# Thickness of a film with (100) faces required for a target density of states near the Fermi level in ZrHfCu (I4mm)

At which thickness of a film with (100) faces does the density of states near the Fermi level of ZrHfCu (I4mm) come to 0.969 states/eV per atom, to within 0.020 states/eV per atom? Calculations with PBEsol in the unnamed plane-wave code are used to find out. Only the settings 4.7, 6.3, 7.9 and 9.5 Å can be run.

The search starts at 7.9 Å, with a result of 1.015 states/eV per atom. The value lies above the target. To fix the direction, a further run at 4.7 Å is made. It gives 1.382 states/eV per atom. Since the step increased the deviation, the setting is moved to the other side, to 9.5 Å, giving 0.970 states/eV per atom. The result is within the tolerance, so no further runs are needed. Total: three runs.

The runs described above are listed below in the order in which they were performed.

| thickness (Å) | DOS within 0.2 eV of the Fermi level (states/eV per atom) |
|---|---|
| 7.9 | 1.015 |
| 4.7 | 1.382 |
| 9.5 | 0.970 |